Which of 13 crystals of space group P3m1 has an elastic constant C11 of 284 GPa, within 9 GPa? To answer this, the candidates are calculated one at a time with PET-MAD-S 1.6 in UPET.

For each candidate, the volume per atom is already known from earlier calculations. The following table gives these values.

<table>
<tr><th>candidate</th><th>volume per atom (Å³)</th></tr>
<tr><td>AlCuAgIr</td><td>14.437</td></tr>
<tr><td>AlGa2In3AsN5</td><td>14.972</td></tr>
<tr><td>MgZn2Cd3S6</td><td>22.928</td></tr>
<tr><td>Ti3NbAl2N2</td><td>13.379</td></tr>
<tr><td>TaAl2WN4</td><td>11.407</td></tr>
<tr><td>AlGa3In2N6</td><td>12.551</td></tr>
<tr><td>Hg2TeS</td><td>30.688</td></tr>
<tr><td>AlAuSe2</td><td>25.439</td></tr>
<tr><td>Al3Ga3Sb5P</td><td>27.614</td></tr>
<tr><td>Si2Sn3Pb3</td><td>33.449</td></tr>
<tr><td>Al3Cu4Ag3</td><td>14.479</td></tr>
<tr><td>Ga4SbAs2P</td><td>23.605</td></tr>
<tr><td>CuSbS2</td><td>20.519</td></tr>
</table>

Earlier results for crystals of space group P3m1 show that those with a larger volume per atom mostly have a lower elastic constant C11. This guides the choice. Hg2TeS is the first candidate. Its elastic constant C11 is 60 GPa. Since this is too low, AlGa2In3AsN5 is chosen next. Its volume per atom, 14.972 Å³, is smaller. It gives 205 GPa. This lies below the target. A crystal with a smaller volume per atom is tried next: TaAl2WN4, at 11.407 Å³. The result is 399 GPa. A linear estimate from the last two results places the target near a volume per atom of 13.520 Å³. The closest remaining candidate is Ti3NbAl2N2 (13.379 Å³). It gives 278 GPa. That matches the target. No further crystal needs to be checked.